### Finding the pressure that gives AlBN2 (P-3m1) a target lattice parameter c

To find the pressure at which AlBN2 (P-3m1) has a lattice parameter c of 13.63 Å (within 0.05 Å), I ran a series of PBE+D3(BJ) calculations in VASP. Please keep in mind that only 0, 0.5, 1 and 2 GPa can be computed. Intermediate settings are not accessible.

At 0 GPa, the calculation gives 13.74 Å.

Because pressure usually shortens the lattice parameters, and the current value is too high, the appropriate next step is 0.5 GPa. The run there gives 13.48 Å. Neither 0 GPa nor 0.5 GPa gives a result within the tolerance, although the target of 13.63 Å lies between their results and the two are neighbouring settings. The search therefore ends with no match. The better of the two is 0 GPa, at 13.74 Å, and a straight line between the results would meet the target near 0.21 GPa.